In this exercise we look among 14 films that contain oxygen for one with an ionisation energy of 6.629 eV, within 0.100 eV. The ionisation energy is calculated for one candidate at a time with LDA in SIESTA. Before these calculations, all structures were relaxed with a different method, PBEsol. The table below lists the band gap of every candidate, taken from earlier calculations.

```
candidate        crystal structure    film  band gap (eV)
SnO2(001)                 P4_2/mnm   6.4 Å            0.7
LiTaO3(100)                   Cmcm  13.2 Å            3.5
SiGeN2O(010)                    Cc   8.5 Å            2.3
InCu3O2(0001)                 R-3m  13.0 Å            0.3
Al2O3(001)                    C2/m  21.9 Å            2.9
MgZn3O4(010)                    Cm   4.9 Å            2.1
TaInO4(001)                   P2/c  10.3 Å            2.6
NbVO5(010)                      Cm   5.6 Å            1.7
InGaZnO4(11-20)                R3m   6.6 Å            1.7
CsNa3O2(100)                  C2/m  20.1 Å            1.3
AlGaHgO4(11-20)                R3m   6.3 Å            1.6
Ba2PbO4(001)                I4/mmm  13.3 Å            1.6
ScInO3(0001)                   R-3   9.6 Å            3.0
AlGaO3(11-20)                  R3c   7.3 Å            2.2
```

For films that contain oxygen, earlier results suggest that a larger band gap mostly goes with a higher ionisation energy. This trend helps us decide which candidate to try next.

1. We begin the search with ScInO3(0001), obtaining an ionisation energy of 6.789 eV.
2. Because the value is above the target, we look for a smaller band gap and take TaInO4(001) (2.6 eV). Its result is 6.867 eV.
3. The result for TaInO4(001) moved away from the target, against the rule of thumb, so the band gap is not all that counts. We continue the search. Since we are above the target, the next candidate should have a smaller band gap. We choose AlGaO3(11-20), whose band gap is 2.2 eV, and get 7.329 eV.
4. Contrary to the rule of thumb, AlGaO3(11-20) takes us further from the target. Clearly the band gap does not decide everything, and the search goes on. Since we are above the target, the next candidate should have a smaller band gap. We choose NbVO5(010), whose band gap is 1.7 eV, and get 6.764 eV.
5. The result lies above the target. Following the rule of thumb, we pick a crystal whose band gap is smaller, namely AlGaHgO4(11-20) (1.6 eV), and obtain 6.659 eV.

This matches the target of 6.629 eV, so the search stops after five runs.